Selecting from crystals that contain tellurium by band gap

Of 13 crystals that contain tellurium, one was sought with a band gap of 1.5 eV, within 0.1 eV. The band gap was calculated candidate by candidate, using PW91 in GPAW. The calculations started from structures already relaxed with r2SCAN.

Listed below is the mean atomic mass of each candidate, known in advance.

| candidate | structure | mean atomic mass (u) |
|---|---|---|
| Mg2Zn2Cd4Te5Se3 | Pm | 94.0 |
| Mg4TeSeS2 | Cm | 46.0 |
| Cd4Te3Se | P3m1 | 113.9 |
| Bi2TeO2 | I4/mmm | 115.5 |
| Zn4Cd4Te5Se3 | Pm | 99.1 |
| GeSn2Te2Se | P3m1 | 107.4 |
| Bi2Sb2Te4SeS | Cm | 128.3 |
| BaTeS2 | P-42_1m | 82.3 |
| Cd5PbTe6 | C2/m | 127.9 |
| Cd2PbTe2Se | Imm2 | 127.7 |
| GeSnTe2 | Cm | 111.6 |
| BiSbTe2Se | Cm | 133.0 |
| Tl2CdGeTe4 | I-42m | 138.0 |

The next candidate was chosen using earlier results for crystals that contain tellurium, in which a higher mean atomic mass mostly came with a smaller band gap.

1. The first crystal calculated was Bi2Sb2Te4SeS, with a result of 0.4 eV.
2. To bring the value up toward the target, a lower mean atomic mass was tried: BaTeS2, at 82.3 u, which gave 1.2 eV.
3. The last result was below the target. Next was Mg4TeSeS2, chosen for its lower mean atomic mass of 46.0 u, and it gave 2.0 eV.

Stopped the search after three runs. The results and the search rule placed the mean atomic mass of the wanted crystal between 46.0 u and 82.3 u. No remaining candidate had a mean atomic mass in that range. The closest was BaTeS2, with 1.2 eV.